To find the share of Tc replaced by Co that brings the mean nearest-neighbour distance of Tc (fcc) to 2.555 Å (tolerance 0.010 Å), we ran a series of WC calculations in Quantum ESPRESSO 7.5. Within this study, runs can be made at 0, 25, 50, 75 and 100 % and at no other setting.

Our initial setting of 25 % gives 2.643 Å. Being too high, the result alone does not indicate the way to go, so we tried 75 % next and obtained 2.494 Å. From a straight line through the two most recent points, the target lies at roughly 55 %. At 50 %, the closest setting available, we obtain 2.553 Å. No further settings were tried, as this value falls within the tolerance. The search thus required three runs.

Below, each run discussed in this section is listed in the sequence in which it was made.

```
share replaced (%)	mean nearest-neighbour distance (Å)
25	2.643
75	2.494
50	2.553
```